Selecting a crystal from films that contain nitrogen by its density of states near the Fermi level

Which of 12 films that contain nitrogen has a density of states near the Fermi level of 0.564 states/eV per atom, within 0.020 states/eV per atom? The density of states near the Fermi level is calculated for one candidate at a time with PBE in the unnamed plane-wave code. The table below lists the mean nearest-neighbour distance of each candidate, taken from earlier calculations.

| candidate | crystal structure | film | mean nearest-neighbour distance (Å) |
|---|---|---|---|
| ZrHf3CN3(11-20) | R3m | 6.5 Å | 2.1484 |
| Ni3RuN(010) | C2/m | 11.8 Å | 1.8765 |
| Nb2V2CN3(010) | Cm | 7.6 Å | 1.9815 |
| HfVN2(11-20) | P-6m2 | 8.9 Å | 2.0531 |
| ZrTi7N4(010) | Amm2 | 10.5 Å | 2.0576 |
| TaN(11-20) | WC type | 13.3 Å | 2.1855 |
| ZrTiN2(11-20) | R-3m | 7.8 Å | 2.0934 |
| Ti2N(001) | rutile | 4.6 Å | 1.9652 |
| ZrHfCN(11-20) | R3m | 9.8 Å | 2.2079 |
| Nb2CN(11-20) | R-3m | 9.5 Å | 2.1092 |
| TiWCN(11-20) | P3m1 | 7.3 Å | 2.0743 |
| NbMoN2(11-20) | P3m1 | 4.4 Å | 2.0716 |

The choice of candidates is guided by earlier results for films that contain nitrogen: there, a larger mean nearest-neighbour distance mostly comes with a lower density of states near the Fermi level. The first candidate is TaN(11-20), with a calculated density of states near the Fermi level of 0.383 states/eV per atom. To bring the value up, the next candidate should have a smaller mean nearest-neighbour distance. The choice is Nb2CN(11-20), at 2.1092 Å, which gives 0.484 states/eV per atom. By a straight line through the two latest results, the target lies near a mean nearest-neighbour distance of 2.0488 Å. So next is HfVN2(11-20), at 2.0531 Å: 0.572 states/eV per atom. With this result inside the tolerance, the crystal is identified, and the workflow stops after three runs.